# Picking from films with (100) faces that contain tungsten a crystal with the right surface energy

The question was which of 15 films with (100) faces that contain tungsten has a surface energy of 3.7 J/m², to within 0.1 J/m². I calculated the surface energy for one candidate at a time with r2SCAN in the unnamed plane-wave code. The candidates' mean nearest-neighbour distances, from calculations done earlier, are set out in this table:

```
candidate      crystal structure    film  mean nearest-neighbour distance (Å)
WMo(100)                    C2/m  13.3 Å                                2.681
NbW8(100)                 I4/mmm   9.5 Å                                2.651
WO2(100)                  rutile  12.5 Å                                1.928
W5Mo2(100)                  Fmmm   4.7 Å                                2.545
RuWO4(100)                  Cmmm  13.6 Å                                1.911
WSiO4(100)                  Cmmm   9.5 Å                                1.817
Nb5W2(100)                I4/mmm   4.8 Å                                2.644
WGe2(100)                 I4/mmm  14.9 Å                                2.650
WSiGe(100)                  I4mm   9.8 Å                                2.591
Zr2WSi2(100)              P4/mbm   6.7 Å                                2.587
W2MoSi6(100)                C2/m   3.9 Å                                2.426
TaNbVWO8(100)               Imm2  10.0 Å                                1.908
TaW(100)                    Cmmm  11.1 Å                                2.699
WO3(100)                  P4/ncc   7.9 Å                                1.765
Ti5WC6(100)                 C2/m  12.8 Å                                2.108
```

Earlier results for films with (100) faces that contain tungsten show that those with a larger mean nearest-neighbour distance mostly have a higher surface energy, and I used that to guide the choice.

The first candidate was WGe2(100), with a surface energy of 2.1 J/m². Being below the target, this pointed towards a larger mean nearest-neighbour distance, so I took TaW(100) next, with a mean nearest-neighbour distance of 2.699 Å, and got 3.7 J/m². This crystal fits the target, so no further candidates needed checking.